# Searching among crystals that contain fluorine for a particular mean nearest-neighbour distance

My aim was a crystal with a mean nearest-neighbour distance of 2.2520 Å, within 0.0300 Å, chosen from 9 crystals that contain fluorine. I calculated each candidate's mean nearest-neighbour distance in turn with PW91 in SIESTA 5.4.2. The mean atomic mass is already known for all candidates, as listed here:

```
candidate         structure  mean atomic mass (u)
CsPbF3     cubic perovskite                    79
KF                rock salt                    29
RbF               rock salt                    52
BaLiF3     cubic perovskite                    40
Na5LiF6               P-3m1                    20
Rb2HgF4              I4/mmm                    64
ZrNbF6                Fm-3m                    37
LiZnAlF6               P312                    24
ScH2F                P4/mmm                    16
```

For crystals that contain fluorine, earlier results show a clear tendency: a higher mean atomic mass mostly comes with a larger mean nearest-neighbour distance. I let this guide the choice. First up is LiZnAlF6, with a mean nearest-neighbour distance of 1.8857 Å. Falling short of the target, I turned to a crystal with a higher mean atomic mass, RbF at 52 u. It gives 2.8574 Å. Fitting a straight line to the last two results suggests a mean atomic mass of about 35 u. The nearest remaining candidate, ZrNbF6 with 37 u, gives 2.0822 Å. Drawing a straight line through the last two results, I expect the target near a mean atomic mass of 40 u. The closest candidate left is BaLiF3, at 40 u, which gives 2.1751 Å. The window I ended up with runs from 40 u to 52 u. That is where the mean atomic mass of the crystal I wanted ought to fall, given the rule I followed and the numbers from four runs. But none of the candidates I had yet to try has a mean atomic mass inside it. The closest was BaLiF3, at 2.1751 Å.